### Looking for the biaxial strain in the (0001) plane that gives In3AsPN (P3m1) the wanted volume per atom

At which biaxial strain in the (0001) plane does the volume per atom of In3AsPN (P3m1) come to 24.3 Å³, give or take 0.1 Å³? We answer this with PBE runs in VASP 6.6.1. The available settings are limited to 0, +1.5, +3 and +4.5 %, and the answer must be sought among these.

Run 1 at 0 % gives 23.8 Å³.

The value so far is too low. Since stretching a crystal usually gives it more volume, the next run uses +1.5 %, which gives 24.3 Å³.

This falls within the tolerance of the target, and the search ends after two runs.